The task is to find the share of Sn replaced by Ge that brings the volume per atom of ScAuSn (half-Heusler) to 21.50 Å³, within 0.10 Å³. Each run is a calculation with SCAN in VASP. Only the settings 0, 25, 50, 75 and 100 % are available for the calculations.

Start with a run at 50 %. This gives 20.91 Å³. The value falls short of the target. We do not yet know the direction of change, so a second run is made at 0 %. The result is 21.97 Å³. A straight line through the last two runs reaches the target at about 22 %. The nearest available setting is 25 %. It gives 21.44 Å³. This lies within the tolerance, so we are done.